Using CP2K 2026.2 with rev-vdW-DF2, we calculate the ionisation energy of one candidate at a time until one of the 8 sheets that contain hafnium comes within 0.030 eV of 6.568 eV. Before these calculations, the structures had been relaxed with PBE+D3(BJ), which is not the method used for the values here.

The following table gives the band gap for each candidate, as obtained in earlier calculations.

| candidate | form | band gap (eV) |
|---|---|---|
| ZrHfN2Cl2 | 2 layers | 2.037 |
| ZrHfS4 | single layer | 1.123 |
| Hf3TiS8 | 2 layers | 0.594 |
| ZrHf2Ti2S10 | single layer | 0.616 |
| ZrHf3S8 | 2 layers | 1.108 |
| HfPtS4 | single layer | 0.870 |
| ZrHfSn2S8 | single layer | 1.305 |
| ZrHfSe4 | 2 layers | 0.329 |

Among sheets that contain hafnium, a larger band gap has mostly gone with a higher ionisation energy in earlier results. This tells us where to look first.

The first candidate is ZrHfSe4, and its ionisation energy comes out as 5.670 eV.

The result is below the target, so the next candidate should have a larger band gap. We take ZrHfSn2S8, whose band gap is 1.305 eV, and get 6.833 eV.

A linear estimate from the last two results points to a band gap near 1.083 eV. The closest remaining candidate is ZrHf3S8 (1.108 eV), which gives 6.558 eV.

This crystal meets the target of 6.568 eV within the tolerance, so it is the one we were looking for. The search took three runs.